Which of these 12 crystals of three elements has a minimum direct gap of 0.884 eV, within 0.050 eV? I calculated the minimum direct gap with HSE06 in VASP, one candidate at a time. The crystal structures were relaxed with r2SCAN+D3(BJ) before these calculations.

The table below lists the mean atomic mass of each candidate, which was already known.

\begin{tabular}{lrr}
\hline
candidate & structure & mean atomic mass (u) \\
\hline
Hf3TiS8 & P2/m & 70.0 \\
In4Se3S & P3m1 & 91.0 \\
Bi2Sb4Te9 & P-3m1 & 136.9 \\
ZrPtSe4 & P2/m & 100.4 \\
ScInTe3 & P3m1 & 108.5 \\
HfSeS & P-3m1 & 96.5 \\
Sn3Se4S2 & P3m1 & 81.8 \\
AlB3N4 & P-6m2 & 14.4 \\
In2TeSe & P6\_3mc & 109.1 \\
SnSeS & P-3m1 & 76.6 \\
Bi4Sb2Te9 & C2/m & 148.5 \\
HgSnSe2 & R3m & 119.3 \\
\hline
\end{tabular}

For crystals of three elements, earlier results point to a pattern: a higher mean atomic mass usually comes with a smaller minimum direct gap. That is what I went by here.

The first candidate is AlB3N4, and its minimum direct gap comes out as 3.840 eV.

Since the result is above the target, I picked Bi2Sb4Te9, with a higher mean atomic mass of 136.9 u. Its result is 0.474 eV.

Linear estimate: mean atomic mass of about 122.0 u. Nearest candidate left: HgSnSe2 (119.3 u), result 0.699 eV.

By a straight line through the two latest results, the target lies near a mean atomic mass of 104.8 u. So next is ScInTe3, at 108.5 u: 1.120 eV.

A straight line through the last two results puts the target at a mean atomic mass of about 114.6 u. The nearest candidate left is In2TeSe (109.1 u), and it gives 0.865 eV.

That is close enough to 0.884 eV, so the search ends with this crystal.